For AlGaO3 (R3m), the band gap should come to 2.83 eV, within 0.01 eV, and the task is to find the biaxial strain in the (11-20) plane that does this. Calculations are made with WC in GPAW 26.7.0. These calculations start from structures relaxed earlier with PBEsol. The setup allows runs at -1.6, -0.8, 0, +0.8 and +1.6 %, with no settings in between or beyond these.

First run: at 0 %, the value is 2.93 eV. This is above the target. To see how the value responds, I run at -0.8 % as well and get 2.97 eV. A linear estimate from the last two points puts the target near +2.00 %. I run at +1.6 %, the closest setting, and get 2.83 eV. This lies within the tolerance of the target, so the search ends here.

Below is the full list of these runs, in the order in which they were run.

| strain (%) | band gap (eV) |
|---|---|
| 0 | 2.93 |
| -0.8 | 2.97 |
| 1.6 | 2.83 |